### Thickness of a film with (10-10) faces as a control on the work function of ScAuGe (P6_3mc)

We ask at which thickness of a film with (10-10) faces the work function of ScAuGe (P6_3mc) reaches 4.650 eV, within 0.010 eV, and answer with PBEsol calculations in SIESTA. Runs are available at 3.7, 7.5, 11.2 and 14.9 Å and at no other setting.

The search begins at 3.7 Å, which gives 4.308 eV. Because the first run sits at an extreme setting and falls short of the target, every remaining candidate lies on one side of it. The next run uses 11.2 Å and yields 4.644 eV. The value is close enough to the target, so the search concludes after two runs.